# How the biaxial strain in the (110) plane can be chosen to give GaN (zinc blende) a set mean nearest-neighbour distance

The question for GaN (zinc blende) is this: at which biaxial strain in the (110) plane does its mean nearest-neighbour distance come to 1.9525 Å, within 0.0020 Å? Calculations with PBEsol in VASP will tell us. The calculations, however, can be carried out only at -2.4, -1.2, 0, +1.2 and +2.4 %, so any answer has to come from among these settings.

Our first run is made at 0 % and returns 1.9470 Å. So far the result is too low. Physics tells us that stretching a crystal usually moves its atoms apart, and following that hint we move to +1.2 %, where the value comes out at 1.9534 Å.

That falls within the tolerance, so no further runs are needed, and the search is complete after two runs. Between the runs, interpolation puts the point of exactly 1.9525 Å near +1.03 %.